The aim is to find the pressure at which WMoS4 (C2/m) has a band gap of 0.61 eV, within 0.02 eV. The runs were made with PBE+D3(BJ) in GPAW. For this question the available settings are 0, 1.5, 3 and 6 GPa. No other values can be computed.

Starting at 0 GPa, the calculation gives 0.81 eV.

The first run used a setting at one end of the available range, and its result was too high. Only settings on one side of it remain, so the next run uses 1.5 GPa, which gives 0.70 eV.

A linear estimate from the last two results places the target near 2.7 GPa, so the next run is at 3 GPa, the closest setting. It gives 0.62 eV.

This meets the target of 0.61 eV within the tolerance, and no further runs are needed.